The question here is which of 11 crystals that contain aluminium has a minimum direct gap of 4.3 eV, within 0.1 eV. I calculated the minimum direct gap for one candidate at a time with HSE06 in VASP. The geometry of each crystal comes from a prior relaxation with r2SCAN. The search draws on the known mean atomic mass of each candidate, given in this table.

| candidate | structure | mean atomic mass (u) |
|---|---|---|
| Al3AsP2 | I-4m2 | 36.30 |
| AlGaBN3 | P3m1 | 24.92 |
| Al5BAs6 | P3m1 | 49.60 |
| LuScAl2Se6 | P2_1/c | 74.77 |
| AlO | I4/mmm | 21.49 |
| Al2Ga3Sb5 | R3m | 87.19 |
| Al2BAsP2 | P3m1 | 33.61 |
| Al7Sb3P4 | R3m | 48.43 |
| Al2Ga4Sb3As3 | P3m1 | 76.91 |
| GaAlN2 | I-42d | 31.18 |
| Sc2AlBiO6 | P-6m2 | 42.19 |

For crystals that contain aluminium, earlier results indicate that the minimum direct gap is mostly smaller where the mean atomic mass is higher. I chose the candidates accordingly. I began with Al3AsP2, which gave 2.6 eV. The value was too low. AlO has a lower mean atomic mass (21.49 u) and gave 4.3 eV. With this result inside the tolerance, this crystal is the one sought, found after two runs.